Finding the biaxial strain in the (001) plane that gives PdH12C12N2Cl4 (P-1) a chosen minimum direct gap

For PdH12C12N2Cl4 (P-1) we are looking for the biaxial strain in the (001) plane that gives a minimum direct gap of 1.141 eV, with a tolerance of 0.006 eV. The calculations use LDA in VASP 6.6.1. Before any of this, the structures had already been relaxed with HSE06+D3. The list of possible settings is short: -1, -0.5, 0, +0.5 and +1 %. Nothing outside that list can be run.

At 0 %, our first calculation comes out at 1.117 eV. Too low so far, and one run doesn't tell us the direction. We try +0.5 % next and get 1.071 eV. Wrong direction. We turn around and try -1 %, which gives 1.167 eV. A straight line through the last two runs reaches the target at about -0.59 %. The nearest setting we can use is -0.5 %, and it gives 1.141 eV. This result is close enough to the target of 1.141 eV, which ends the search.

Here are all the runs described above, in the order they were made.

```
strain (%),minimum direct gap (eV)
0,1.117
0.5,1.071
-1,1.167
-0.5,1.141
```